### Selecting a crystal by effective hole mass among crystals that contain arsenic

We seek, among 9 crystals that contain arsenic, one whose effective hole mass is 0.56 mₑ within 0.03 mₑ, calculating the effective hole mass of one candidate at a time with r2SCAN in VASP. Earlier calculations give the following values of minimum direct gap for the candidates.

| candidate | structure | minimum direct gap (eV) |
|---|---|---|
| K2SnAs2 | Ibam | 1.4 |
| Al5Sb2As2P | R3m | 1.0 |
| Al2GaIn2As5 | R3m | 0.6 |
| Ga3AsP2 | I-4m2 | 1.7 |
| Sr3AlAs3 | Cmce | 1.3 |
| CsMg4As2P | P4/mmm | 1.7 |
| In2AsP | Pm | 0.5 |
| ScAlGaInAs4 | Pm | 1.0 |
| Si3As3N | P6_3/m | 1.5 |

Earlier results for crystals that contain arsenic show that those with a larger minimum direct gap mostly have a larger effective hole mass. This guides the choice among the candidates.

Starting with K2SnAs2, the effective hole mass comes out as 1.39 mₑ.

The result exceeds the target. Next: Al2GaIn2As5, whose minimum direct gap is smaller (0.6 eV). Result: 0.17 mₑ.

The result falls short of the target. Next: Al5Sb2As2P, whose minimum direct gap is larger (1.0 eV). Result: 0.29 mₑ.

Too low. Next candidate, larger in minimum direct gap: Sr3AlAs3 (1.3 eV), with 0.54 mₑ.

0.54 mₑ for Sr3AlAs3 is within the tolerance. Search finished after four runs.